## Finding the biaxial strain in the (110) plane at which SnO2 (rutile) attains a chosen volume per atom

I sought the biaxial strain in the (110) plane at which the volume per atom of SnO2 (rutile) reaches 12.284 Å³ within 0.040 Å³, using PBEsol calculations in GPAW. Calculations can be carried out only at the following settings: -2, -1, 0, +1 and +2 %.

The first run, at 0 %, gave 12.115 Å³. The value obtained so far was too low. Since stretching a crystal usually gives it more volume, I chose +2 % as the next setting, which gave 12.511 Å³. The last two runs, joined by a straight line, point to about +0.9 %. At +1 %, the closest available setting, I obtained 12.312 Å³. This lies within the tolerance around the target of 12.284 Å³, so I ended the search after three runs.